## Which of the crystals of space group Pm has the wanted longitudinal speed of sound

This part records a search among 8 crystals of space group Pm for a longitudinal speed of sound of 4.20 km/s, within 0.09 km/s. Each candidate was calculated on its own with MACE-MPA-0+D3(BJ) in MACE. Each candidate's mean nearest-neighbour distance is known from earlier calculations and is given in the following table.

| candidate | mean nearest-neighbour distance (Å) |
|---|---|
| Al3Ga5In2N10 | 2.10 |
| Ta3SbO10 | 1.94 |
| ZrHfTi2S8 | 2.48 |
| Ga3SbAs2 | 2.49 |
| ZrHfTi2Se8 | 2.62 |
| Mg2Zn5CdO8 | 1.99 |
| ZnCdBi4O12 | 2.13 |
| Al4Ga2As3P3 | 2.38 |

For crystals of space group Pm, the earlier data suggest a pattern: the mean nearest-neighbour distance and the longitudinal speed of sound mostly move in opposite directions. So when I needed a lower longitudinal speed of sound, I looked at candidates with a larger mean nearest-neighbour distance.

1. The search began with Al4Ga2As3P3, which gave a longitudinal speed of sound of 6.23 km/s.
2. To bring the value down, I turned to a crystal with a larger mean nearest-neighbour distance. That was ZrHfTi2Se8, at 2.62 Å, which gave 4.16 km/s.

Since this result is within the tolerance, I stopped here. This is the crystal the search was for.